For AlFe7 (I4/mmm), we look for the biaxial strain in the (001) plane that gives a net spin moment per atom of 1.730 μB within 0.009 μB, using PBEsol calculations in the unnamed code. The setup permits runs at 0, +1.2, +2.4 and +3.6 %. No intermediate or further settings enter the calculation.

We start at +2.4 % and obtain 1.840 μB. The result exceeds the target. We test +3.6 % to learn which way the value moves and get 1.904 μB.

A straight line through the two latest runs points to about +0.3 %. The closest available setting, 0 %, returns 1.726 μB. That meets the tolerance, so no further run is needed.

The following table records each run in the sequence in which it takes place.

| strain (%) | net moment per atom (μB) |
|---|---|
| 2.4 | 1.840 |
| 3.6 | 1.904 |
| 0 | 1.726 |